### Identifying, among crystals that contain platinum, a crystal with a given mean nearest-neighbour distance

Among 10 crystals that contain platinum, a crystal with a mean nearest-neighbour distance of 2.752 Å, within 0.010 Å, was sought by calculating the mean nearest-neighbour distance of one candidate after another with r2SCAN+rVV10 in VASP 6.6.1.

The following table lists the candidates with their previously known mean atomic masses.

| candidate | mean atomic mass (u) |
|---|---|
| PtSi (Pnma) | 112 |
| PtSb2 (P-3m1) | 146 |
| FeNi2Pt (Pmmm) | 92 |
| PtWSe4 (P3m1) | 116 |
| LiIn2Pt (Heusler) | 108 |
| FePt (P4/mmm) | 125 |
| NbPtSe2S2 (C2/m) | 85 |
| ZnPt3 (Cu3Au type) | 163 |
| CoNi4Pt3Si8 (Cm) | 69 |
| MnPt3 (Cu3Au type) | 160 |

Earlier results for crystals that contain platinum show that those with a higher mean atomic mass mostly have a larger mean nearest-neighbour distance, and this trend guided the choice.

Starting with FePt, the calculation gives a mean nearest-neighbour distance of 2.662 Å. The value being too low, the search turns to PtSb2, which has a higher mean atomic mass (146 u). Its calculated value is 2.686 Å. Since the value falls short of the target, the next candidate is MnPt3, whose mean atomic mass is higher at 160 u. Its result is 2.759 Å. This crystal is therefore the one that was sought, and the search ended there.